**The share of O replaced by N that gives TiIrO4 (Cmmm) a chosen lattice parameter a**

The task is to find the share of O replaced by N that brings the lattice parameter a of TiIrO4 (Cmmm) to 6.536 Å, within 0.002 Å. Each run uses SevenNet-l3i5 in SevenNet 0.13.0. Only the settings 0, 3.12, 6.25 and 12.5 % are available for this search.

A first run at 12.5 % returns 6.547 Å. The first result, from a setting at the end of the range, lies above the target. The remaining settings all lie on one side, and the search picks 3.12 % from them. This run returns 6.519 Å. A straight line through the two latest results meets the target near 8.8 %. The closest available setting is 6.25 %, which gives 6.535 Å. With this result inside the tolerance, the search concludes after three runs.